This search asks which thickness of a film with (100) faces gives ScInO3 (C2/m) an electron affinity of 4.204 eV, to within 0.004 eV. Each step is a PBEsol calculation in VASP. Only the settings 5.7, 11.5, 17.2 and 23 Å are available for calculation.

A first calculation at 11.5 Å yields 4.156 eV.

That is too low, and one run does not show which way to go, so we try 5.7 Å. It gives 4.201 eV.

That is within the tolerance, so the search stops here.